Calculations at the r2SCAN level in GPAW were used to locate the strain along [11-20] under uniaxial stress at which Si5Ge (P3m1) attains a volume per atom of 20.955 Å³, to within 0.030 Å³. Runs can be carried out only at -2.4, -1.2, 0, +1.2 and +2.4 %, with no intermediate settings.

Starting at 0 %, we obtain 20.622 Å³.

So far the value is too low. It is known that stretching a crystal usually gives it more volume, and the search therefore continues with +1.2 %, for which we obtain 20.780 Å³.

According to a linear estimate from the last two runs, the target is reached at about +2.5 %. At +2.4 %, the closest available setting, we find 20.937 Å³.

The result lies close enough to 20.955 Å³ to fall within the tolerance, and no further runs are needed.